Screening crystals of space group Pn-3m for a target mean nearest-neighbour distance

Which of 12 crystals of space group Pn-3m has a mean nearest-neighbour distance of 2.1411 Å, to within 0.0200 Å? To answer this, candidates are calculated one after another with MACE-MPA-0 in MACE.

As a basis for the selection, the table lists the previously known mean atomic mass of each candidate.

| candidate | mean atomic mass (u) |
|---|---|
| Hg3P2 | 132.7 |
| Zr2HO3 | 38.6 |
| Pd2Si3Ge | 61.6 |
| LiAg3O2 | 60.4 |
| Ag2S | 82.6 |
| Cu2S | 53.1 |
| Au2S | 142.0 |
| Li2S | 15.3 |
| Li2O | 10.0 |
| Mg3Sb2 | 63.3 |
| Mg3As2 | 44.6 |
| Na2O | 20.7 |

Earlier results for crystals of space group Pn-3m show that those with a higher mean atomic mass mostly have a larger mean nearest-neighbour distance. This guides the choice of candidates.

Starting with Ag2S, one obtains a mean nearest-neighbour distance of 2.3654 Å. This is too high, so a crystal with a lower mean atomic mass is taken next. The choice is Cu2S, with a mean atomic mass of 53.1 u, and it gives 2.1483 Å. Accordingly, this is the crystal sought, and the search is concluded.